At which biaxial strain in the (0001) plane does the band gap of YGa3O6 (R3) reach 4.492 eV, within 0.010 eV? This question is answered by calculations with HSE06@PBE in GPAW 26.7.0. Before the present calculations, all structures were relaxed with PBE. Only the settings -3, -2, -1 and 0 % can be used in the calculations.

The run at 0 % serves as a starting point and gives 4.223 eV.

An extreme setting was tried first. Its result falls short of the target, which leaves settings on one side only. Next: -2 %, with 4.437 eV.

Since the previous step did not go far enough, the search continues at -3 %, with the result 4.494 eV.

This result lies within the tolerance of the target, and the search ends here.

If one interpolates between the runs, the value 4.492 eV itself corresponds to a setting of about -2.96 %.